**Finding the biaxial strain in the (110) plane that gives TaN (I4_1md) a target mean nearest-neighbour distance**

The task is to find the biaxial strain in the (110) plane at which TaN (I4_1md) has a mean nearest-neighbour distance of 2.2048 Å, to within 0.0020 Å. The calculations use PBE in ABINIT. We can only run the calculation at the following settings: -1.5, -1, -0.5 and 0 %.

We begin with 0 %, which gives 2.2251 Å.

At this point the value is too high. Recall that stretching a crystal usually moves its atoms apart. Following this, we move to -1 %, which gives 2.2034 Å.

This is close enough to 2.2048 Å, so the search is complete after two runs.